The question here is which of 11 crystals of space group C2/c has a formation energy of −2.2059 eV/atom, within 0.1000 eV/atom. The formation energy is calculated for one candidate at a time with PBEsol in Quantum ESPRESSO 7.5.

Listed in the following table is the volume per atom of each candidate, as obtained in earlier calculations.

<table>
<tr><th>candidate</th><th>volume per atom (Å³)</th></tr>
<tr><td>ScBiS2</td><td>23.9</td></tr>
<tr><td>LaNbS4</td><td>22.6</td></tr>
<tr><td>LaNbSe4</td><td>25.7</td></tr>
<tr><td>Li2TiO3</td><td>8.5</td></tr>
<tr><td>YSc2N3</td><td>12.2</td></tr>
<tr><td>BeCd2</td><td>16.9</td></tr>
<tr><td>MgGeO3</td><td>10.9</td></tr>
<tr><td>Hg2P3Cl</td><td>21.6</td></tr>
<tr><td>PdP2</td><td>16.4</td></tr>
<tr><td>LaNbO4</td><td>13.6</td></tr>
<tr><td>TiSiGe</td><td>14.6</td></tr>
</table>

Earlier results for crystals of space group C2/c show that those with a larger volume per atom mostly have a higher formation energy. This guides the choice among the candidates. With LaNbS4 as the first candidate, the result is −1.4190 eV/atom. Next comes PdP2, chosen for its smaller volume per atom of 16.4 Å³ because the last result was too high, and it yields −0.4881 eV/atom. Moving away from the target, the result for PdP2 runs against the rule of thumb, and volume per atom evidently is not all that counts. The search goes on. With the value too high, Li2TiO3 follows, having a smaller volume per atom of 8.5 Å³. It gives −2.7290 eV/atom. According to a linear estimate from the last two results, the target lies at a volume per atom of about 10.3 Å³. Among those left, MgGeO3 is nearest (10.9 Å³) and gives −2.2228 eV/atom. The tolerance is satisfied, which identifies this crystal as the one the search was looking for.